## Screening crystals that contain oxygen for a chosen density

Task: find which of 16 crystals that contain oxygen had a density of 5.77 g/cm³, within 0.20 g/cm³. The density was calculated with PBE in VASP, one candidate at a time. Known beforehand, the mean atomic mass of each candidate is listed below.

| candidate | mean atomic mass (u) |
|---|---|
| BaTiSO2 (Pmm2) | 50 |
| Na2BiSbO4 (C2) | 55 |
| Sr2ZrSnO6 (Amm2) | 48 |
| SrSnO3 (Pnma) | 51 |
| Pt2RhIrO8 (Pmmm) | 68 |
| Rb6ScAlO6 (Cm) | 49 |
| SiGeSn2O8 (Immm) | 39 |
| Sr2TaRuO6 (P4/mmm) | 55 |
| La3MnAl2O9 (P4/mmm) | 45 |
| KYMn2O6 (P-6m2) | 33 |
| CoAgSO (R3m) | 54 |
| Rb2O (R-3m) | 62 |
| CoO (R-3m) | 37 |
| CaBHO3 (P2_1/c) | 17 |
| HfTa2NbO8 (Imm2) | 63 |
| Hf3VO8 (Cm) | 60 |

Earlier results for crystals that contain oxygen showed that those with a higher mean atomic mass mostly had a higher density. This guided the choice of candidates. The search began with Hf3VO8. Result: 7.06 g/cm³. To bring the value down toward the target, a lower mean atomic mass was tried: SrSnO3, at 51 u, which gave 6.13 g/cm³. Linear estimate from the last two results: target at a mean atomic mass of about 48 u. Closest remaining candidate was Sr2ZrSnO6 (48 u). Result: 5.61 g/cm³. The search ended with Sr2ZrSnO6, whose result of 5.61 g/cm³ met the target. Total: three runs.